We looked among 13 crystals that contain aluminium for one whose band gap came to 2.43 eV, within 0.20 eV, calculating one candidate after another with GLLB-SC in GPAW 26.7.0. Before these calculations, the crystal structures had been relaxed with PBEsol.

The mean atomic mass was already known for every candidate, as the table below lists.

```
candidate	structure	mean atomic mass (u)
Mg3Al2N4	C2/c	20
Al4GaInN6	P3m1	31
ScAlN2	I4_1/amd	25
YScAl4N6	Pm	27
Al5BN6	R3	19
AlAgO2	P6_3/mmc	42
AlNO4	P2_1	17
Al2GaAsP2	P3m1	43
SrZrAl2O6	P4/mmm	33
AlGa5As6	P3m1	69
Al6Sb3As2P	Cm	59
AlGa2SbP2	Imm2	58
Al2Ga2AsP3	Pm	45
```

This rule held for crystals that contain aluminium in earlier results: those with a higher mean atomic mass mostly had a smaller band gap. It shaped the order of the search.

1. First came AlGa5As6, and its band gap turned out to be 1.21 eV.
2. Too low, and the search moved to a lower mean atomic mass, choosing Al6Sb3As2P (59 u), which gave 1.30 eV.
3. The result fell short, so a crystal with a lower mean atomic mass came next. Al2Ga2AsP3, at 45 u, gave 2.08 eV.
4. Joining the last two results with a straight line suggested a mean atomic mass near 39 u. AlAgO2, at 42 u, was the nearest remaining choice and gave 2.73 eV.
5. With the result too high, the next pick was Al2GaAsP2, whose mean atomic mass was higher at 43 u. It gave 2.42 eV.

The match was close enough to 2.43 eV, and the search among the crystals ended with this one.